In this exercise we ask at which strain along [11-20] under uniaxial stress the volume per atom of Li2NbSbO6 (R-3) reaches 10.613 Å³, within 0.010 Å³. We answer the question with PBEsol calculations in the unnamed plane-wave code. The set of possible settings is fixed: runs can be made at -2, -1, 0, +1 and +2 %, but not at any other value.

A first run at 0 % gives a value of 10.504 Å³.

Since the value is too low and stretching a crystal usually gives it more volume, there is no need to test settings on the other side. The next run, at +1 %, produces 10.562 Å³.

A straight line through the last two runs reaches the target at about +1.9 %. The nearest available setting is +2 %, and it gives 10.620 Å³.

Since the value now falls within the tolerance, no further runs are needed, and the search finishes after three runs.